### Selecting from crystals of space group Cmm2 by volume per atom

Target: a volume per atom of 11.77 Å³, within 0.30 Å³. Candidates: 12 crystals of space group Cmm2. Method: optB88-vdW in CP2K 2026.2, one candidate per run.

The known mean atomic masses of the candidates are as follows.

| candidate | mean atomic mass (u) |
|---|---|
| AlBN2 | 16 |
| Ta2NbW3 | 168 |
| Ta2ReW3 | 183 |
| SiGe2Sn3C2 | 69 |
| B2AsN | 28 |
| ScBN2 | 21 |
| Ta2MoO8 | 53 |
| Al2Ga2Sb3P | 74 |
| Ta2W3Mo | 168 |
| InBN2 | 38 |
| Si5Ge3 | 45 |
| B2PN | 17 |

The choice follows a trend from earlier results for crystals of space group Cmm2: where the mean atomic mass is higher, the volume per atom is mostly larger.

For B2AsN, the first candidate, the volume per atom is 14.23 Å³. This is too high, so a crystal with a lower mean atomic mass is next: AlBN2, with 16 u. It gives 11.96 Å³. This crystal is the one sought, and the search stops.